PET-OMat-S calculations in UPET 0.3.1 are run one candidate at a time to find which of 9 crystals that contain barium has a shear modulus of 14 GPa, within 1 GPa.

From earlier calculations, the mean nearest-neighbour distance is known for every candidate:

\begin{tabular}{lrr}
\hline
candidate & structure & mean nearest-neighbour distance (Å) \\
\hline
BaHg & CsCl type & 3.6578 \\
BaInCuH6 & F-43m & 1.9461 \\
BaEuSi4 & P-3m1 & 2.6730 \\
Ba2MnO3 & C2/c & 2.2758 \\
BaSrCd4Si4 & Cm & 2.7923 \\
BaNiPdAs2 & P2/m & 2.6259 \\
Ba2LaNi3O7 & Pmmm & 2.1525 \\
Ba2NaLiBi2 & P-62m & 3.3561 \\
BaSnS2 & R-3m & 3.0558 \\
\hline
\end{tabular}

Guiding the choice here is a trend from earlier results for crystals that contain barium, in which a larger mean nearest-neighbour distance mostly comes with a lower shear modulus. The first candidate is BaInCuH6, with a shear modulus of 26 GPa. Too high. Next comes BaNiPdAs2, whose mean nearest-neighbour distance is larger at 2.6259 Å, and it gives 24 GPa. BaSnS2 follows, as its mean nearest-neighbour distance of 3.0558 Å is larger and the last result was too high. The result is 24 GPa. Since the result is too high, BaHg is chosen for its larger mean nearest-neighbour distance (3.6578 Å). It gives 14 GPa. The search is complete, since this crystal's result is within the tolerance.